**Finding the biaxial strain in the (0001) plane that gives CdPbTe2 (R-3m) a chosen volume per atom**

Using PBEsol in VASP, we look for the biaxial strain in the (0001) plane that brings the volume per atom of CdPbTe2 (R-3m) to 29.867 Å³, within 0.040 Å³. We treat the settings as a discrete list: -1.5, -0.75, 0, +0.75 and +1.5 %. A run at any value outside this list is not possible.

A first calculation at 0 % gives 30.091 Å³.

The value so far is too high. Since stretching a crystal usually gives it more volume, we move to -0.75 %, which gives 29.892 Å³. That value lies close enough to the target, 29.867 Å³, and we stop after two runs.